Finding a target change in volume per atom among vanadium-doped crystals that contain tungsten

Goal: among 12 vanadium-doped crystals that contain tungsten, one with a change in volume per atom of -0.46 %, within 0.02 %. I run PBE in the unnamed code on the candidates one after the other. The distance to the site's neighbours for every candidate is known from previous runs. Here they are:

| candidate | crystal structure | defect | mean distance to neighbours (Å) |
|---|---|---|---|
| Ti3WO8 | Cmmm | V-doped, cell of 24 atoms | 2.001 |
| WMoN2 | Pmm2 | V-doped, cell of 32 atoms | 2.156 |
| WN | WC type | V-doped, cell of 36 atoms | 2.172 |
| WMoO6 | P4/mmm | V-doped, cell of 32 atoms | 1.886 |
| MgZnW2O8 | P2 | V-doped, cell of 48 atoms | 1.943 |
| HfW2 | cubic Laves | V-doped, cell of 24 atoms | 2.659 |
| TaW2Mo2N5 | P-6m2 | V-doped, cell of 40 atoms | 2.159 |
| W2MoN3 | Cm | V-doped, cell of 36 atoms | 2.165 |
| Hf2Nb3WN6 | P3m1 | V-doped, cell of 48 atoms | 2.176 |
| TiW7 | P2/m | V-doped, cell of 32 atoms | 2.729 |
| W3Mo5N8 | Cm | V-doped, cell of 32 atoms | 2.140 |
| Nb2W | P-3m1 | V-doped, +1% biaxial strain in the (0001) plane, cell of 27 atoms | 2.818 |

I go by a trend among vanadium-doped crystals that contain tungsten: a larger distance to the site's neighbours usually comes with a larger change in volume per atom.

For V-doped W3Mo5N8, the first candidate, the result is -0.88 %.

That falls short, so I went to a larger distance to the site's neighbours with V-doped TiW7 (2.729 Å): -0.45 %.

That matches -0.46 % within tolerance, so I have my crystal.